### Exercise: finding a target density of states near the Fermi level among crystals of space group P3m1

In this exercise, the density of states near the Fermi level of 10 crystals of space group P3m1 is calculated one candidate at a time, using LDA in FLEUR, until one comes within 0.02 states/eV per atom of 0.14 states/eV per atom. Each crystal structure was first relaxed with r2SCAN+D3(BJ), and the calculations were then performed on the relaxed structures. The mean atomic mass needs no calculation, as it is known for all candidates. It is shown in the table below.

\begin{tabular}{lr}
\hline
candidate & mean atomic mass (u) \\
\hline
TaWTe2Se2 & 129.7 \\
GeTeSe & 93.1 \\
PtTeS & 118.2 \\
Hg2SnPbO5 & 89.7 \\
TiSeS & 53.0 \\
TaNbTe2Se2 & 114.5 \\
NbWTe2Se2 & 115.0 \\
NbMoTeSe3 & 92.2 \\
ReWTe2Se2 & 130.5 \\
Hf2SnTeS5 & 84.8 \\
\hline
\end{tabular}

In earlier results for crystals of space group P3m1, crystals with a higher mean atomic mass have usually had a higher density of states near the Fermi level. The search makes use of this trend.

The search begins with Hg2SnPbO5, for which the result is 0.17 states/eV per atom.

This is too high, so the next candidate should have a lower mean atomic mass: Hf2SnTeS5, with 84.8 u. It gives 0.14 states/eV per atom.

That matches the target of 0.14 states/eV per atom within the tolerance, and the search is complete after two runs.